This search targets a defect formation energy of 3.380 eV (within 0.200 eV) among 16 lead vacancies in crystals that contain lead. I calculate candidates one by one with PBEsol in the unnamed plane-wave code. The table gives the outward shift of the neighbours of every candidate, as obtained in earlier calculations.

\begin{tabular}{lrrr}
\hline
candidate & crystal structure & defect & mean outward shift of neighbours (Å) \\
\hline
SnPb6Se6S & R3m & Pb vacancy (site 3 of 6), cell of 41 atoms & 0.050 \\
ZrTiPb2O6 & Cm & Pb vacancy (site 1 of 2), cell of 29 atoms & 0.327 \\
Pb4TeS3 & Amm2 & Pb vacancy (site 1 of 3), cell of 31 atoms & -0.003 \\
ScTaPb2O6 & Amm2 & Pb vacancy, cell of 29 atoms & 0.240 \\
PbTiO3 & P4mm & Pb vacancy, +2\% biaxial strain in the (001) plane, cell of 39 atoms & 0.088 \\
GePbC2 & P3m1 & Pb vacancy (site 1 of 2), cell of 31 atoms & -0.044 \\
SiPbTeC & – & Pb vacancy, sheet, cell of 35 atoms & 0.319 \\
Ca3La3Pb2 & R-3m & Pb vacancy (site 2 of 2), cell of 31 atoms & 0.072 \\
PbO2 & Pbcn & Pb vacancy, cell of 23 atoms & 0.089 \\
HfPbO3 & Pbam & Pb vacancy (8-fold site), cell of 39 atoms & 0.170 \\
Si3Ge6SnPb2 & P31m & Pb vacancy, cell of 35 atoms & -0.664 \\
MoPbO4 & I4\_1/a & Pb vacancy, cell of 23 atoms & 0.228 \\
PbCl2 & Pnma & Pb vacancy, cell of 23 atoms & -0.112 \\
TiSnPb2O6 & P4mm & Pb vacancy, cell of 39 atoms & 0.186 \\
Ge3SnPb2 & I-4m2 & Pb vacancy, cell of 29 atoms & -0.832 \\
ScNbPb2O6 & Amm2 & Pb vacancy, cell of 29 atoms & 0.234 \\
\hline
\end{tabular}

Earlier results for lead vacancies in crystals that contain lead show that those with a larger outward shift of the neighbours mostly have a higher defect formation energy. I use this trend to guide the choice of the next candidate.

The Pb vacancy in PbCl2 is calculated first and gives 0.544 eV. The result falls short of the target. I therefore choose the Pb vacancy in SiPbTeC, whose outward shift of the neighbours is larger at 0.319 Å, and obtain 3.274 eV. This crystal is the one sought, as its value is close enough to 3.380 eV to meet the tolerance.